Looking through crystals that contain tellurium for a target density

The goal here is to find, among 10 crystals that contain tellurium, a crystal with a density of 4.920 g/cm³, within 0.200 g/cm³. Each candidate is calculated separately with LDA in VASP. For every candidate, the mean atomic mass is already known. It is given in the following table.

```
candidate  structure  mean atomic mass (u)
TiTe       rock salt                    88
PdTe       NiAs type                   117
PtTe2      CdI2 type                   150
TiTe2       fluorite                   101
Sn3Te2Se       P-3m1                   115
CuTe            Pmmn                    96
PtTeSe          P3m1                   134
SiTe2      CdI2 type                    94
MgTe        wurtzite                    76
SiTe          P6/mmm                    78
```

Among crystals that contain tellurium, earlier results suggest that the density is mostly higher when the mean atomic mass is higher. The search makes use of this trend.

1. We begin with MgTe. Its density comes out as 3.908 g/cm³.
2. That is too low. Moving to a higher mean atomic mass, we take TiTe, whose mean atomic mass is 88 u. Its result is 6.937 g/cm³.
3. Drawing a straight line through the previous two points, the target should be near a mean atomic mass of 80 u. The nearest remaining candidate is SiTe, at 78 u, which gives 5.620 g/cm³.

The search ends without finding the crystal. As the rule guiding the search and the results so far suggest, its mean atomic mass should be between 76 u and 78 u. No candidate that has not yet been tried lies in this interval. Of the crystals computed, SiTe gave the closest value, 5.620 g/cm³.